A target substitution energy among point defects in crystals that contain oxygen

For a set of 12 point defects in crystals that contain oxygen, the task is to find one with a substitution energy of -1.7 eV, within 0.3 eV. Candidates are calculated one by one with SevenNet-l3i5 in SevenNet. For each candidate, the change in volume per atom was already available from earlier calculations:

```
candidate  crystal structure                                                             defect  change in volume (%)
CaRuO3                P6_322                                          Y-doped, cell of 30 atoms                -1.187
TiGeO4                  Pnc2                                         Al-doped, cell of 24 atoms                -1.132
Mg5ZnO6                 C2/m                                          P-doped, cell of 24 atoms                 7.286
ScAlO3                   R32                                         Ti-doped, cell of 40 atoms                -0.750
Al4Bi2O9                Pbam                                         Cd-doped, cell of 30 atoms                 6.677
TiAl2O5                 Cmcm                                         Se-doped, cell of 48 atoms                 5.313
La2O3                  P-3m1  N-doped, +1% biaxial strain in the (0001) plane, cell of 30 atoms                 0.718
YScO3                    R32                                          N-doped, cell of 30 atoms                 0.446
Y2CN2O2             P6_3/mmc                                          B-doped, cell of 42 atoms                 0.508
InGaZnO4                 R3m                                         Cd-doped, cell of 28 atoms                 3.609
La3YO6                  P3m1                                          F-doped, cell of 30 atoms                 0.335
Sc2Ge2O7                C2/m                                         Si-doped, cell of 33 atoms                -1.583
```

For point defects in crystals that contain oxygen, earlier results show that a larger change in volume per atom mostly goes with a higher substitution energy, and the choice of candidates followed this trend.

We start with Cd-doped Al4Bi2O9, which gives a substitution energy of 7.0 eV. Since the value is too high, the next candidate is Si-doped Sc2Ge2O7, with a smaller change in volume per atom of -1.583 %. Its result is -3.4 eV. A linear estimate from the last two results points to a change in volume per atom of about -0.233 %. The closest remaining candidate is Ti-doped ScAlO3, with -0.750 %, which gives 1.6 eV. A straight line through the last two results puts the target at a change in volume per atom of about -1.300 %. Of the remaining candidates, Y-doped CaRuO3 comes nearest (-1.187 %), and it gives -1.9 eV. This crystal meets the target within the tolerance, which ended the search after four runs.